Which of 15 crystals of space group Cmme reaches a formation energy of −0.57 eV/atom, within 0.06 eV/atom? To answer this, the formation energy is calculated with PET-OMAD-S in UPET 0.3.1, one candidate after another. For each of the candidates, the mean nearest-neighbour distance is known from previous calculations, as summarised in the table that follows.

```
candidate  mean nearest-neighbour distance (Å)
NbMoSi4                                 2.6179
NbW                                     2.7361
Hf4CN2                                  2.2259
TaWSi4                                  2.6264
Mg3AsP                                  2.6032
WMoSi4                                  2.5911
WMo                                     2.7157
PtRhPb4                                 2.9004
NbWSi4                                  2.6253
YSc2InN4                                2.2563
Mg3SbP                                  2.6213
Sc2GeTe4                                2.8862
HfMoSi4                                 2.6225
YSc2AlN4                                2.1979
TaW                                     2.7410
```

Among crystals of space group Cmme, a larger mean nearest-neighbour distance has mostly gone together with a higher formation energy in earlier results, which provides a guide for the search. Starting with TaWSi4, the calculation gives a formation energy of −0.47 eV/atom. With the value too high, the next choice is WMoSi4, which has a smaller mean nearest-neighbour distance of 2.5911 Å and gives −0.52 eV/atom. This is accordingly the crystal that the search set out to find.